This section looks for the strain along [001] under uniaxial stress that brings the band gap of Lu2S3 (Pnma) to 1.51 eV within 0.01 eV. Each run is an HSE06 calculation in VASP. All structures used here were first relaxed with r2SCAN. Runs can only be done at the following settings: -2, -1, 0, +1 and +2 %.

We start at 0 % and get 1.53 eV.

That is too high. One run does not tell us which way to go, so we make a second run at +2 %, which gives 1.58 eV.

Drawing a straight line through the last two results, the target lies near -0.8 %. The nearest available setting, -1 %, gives 1.51 eV.

That is close enough to 1.51 eV, and the search ends after three runs.